### Finding the strain along [100] under uniaxial stress that gives HfTiSi4 (Amm2) a chosen volume per atom

The strain along [100] under uniaxial stress is varied for HfTiSi4 (Amm2). The aim is a volume per atom of 15.504 Å³, with a tolerance of 0.007 Å³. UPET computes each run with PET-OMat-S. The available settings are -0.75, 0, +0.75 and +1.5 %. No others can be used.

The first run is at 0 %. It gives 15.408 Å³. The value so far is too low. We know that stretching a crystal usually gives it more volume. The next setting is therefore +1.5 %. It gives 15.499 Å³. This is close enough. The search is complete after two runs.